Here the task is to tune the strain along [010] under uniaxial stress until the effective hole mass of NaLiGa2Se4 (C222_1) is 1.125 mₑ, within 0.002 mₑ. The runs are done with PBE in SIESTA 5.4.2. Before these calculations, all structures were relaxed with PBEsol. You can only run the calculation at the following settings: 0, +0.5, +1 and +1.5 %.

Our first run is at 0 %. The result is 1.414 mₑ. Our first run sat at the end of the range of settings, and its value came out too high. Only settings on one side remain, so we try +0.5 % next, which gives 1.211 mₑ. That moved toward the target, but not far enough. The next run is further on, at +1 %, and gives 1.126 mₑ. The result is within the tolerance, and the search is finished after three runs.